**Determination of the biaxial strain in the (001) plane at which SiSnTe (P4/nmm) attains a target density**

The question addressed here was at which biaxial strain in the (001) plane the density of SiSnTe (P4/nmm) would equal 5.96 g/cm³ to within 0.01 g/cm³. It was answered with r2SCAN+rVV10 calculations in VASP 6.6.1. The grid of settings comprised 0, +0.8, +1.6 and +2.4 % only.

The first run, at 0 %, gave 6.05 g/cm³. The result was too high. It is known that stretching a crystal usually lowers its density. The search therefore moved to +1.6 %, and this run gave 5.94 g/cm³. Because the target fell between the results for 0 % and +1.6 %, the search continued at +0.8 %, which lies between them. The result was 5.99 g/cm³. Although the target of 5.96 g/cm³ fell between the results of the adjacent settings +0.8 % and +1.6 %, neither was within the tolerance. The nearest result was 5.94 g/cm³, obtained with +1.6 %. Interpolating linearly gave an estimate of about +1.28 % for the target.

The following table summarizes every run carried out for this section, in chronological order.

| strain (%) | density (g/cm³) |
|---|---|
| 0 | 6.05 |
| 1.6 | 5.94 |
| 0.8 | 5.99 |